This search looks for the pressure that brings the electronic permittivity of SiS2 (P3_221) to 6.8 within 0.1, using VASP with PBEsol. Calculations are possible at 0, 1.5, 3 and 4.5 GPa, and at no other settings.

Running at 1.5 GPa first, we obtain 6.5. This is too low. To find out which way the value moves, we make a second run at 0 GPa and get 6.3. Wrong direction. On the other side, at 3 GPa, the run gives 6.8. The result falls within the tolerance, which completes the search.

The table below lists every run described above, in the order they were carried out.

| pressure (GPa) | electronic relative permittivity |
|---|---|
| 1.5 | 6.5 |
| 0 | 6.3 |
| 3 | 6.8 |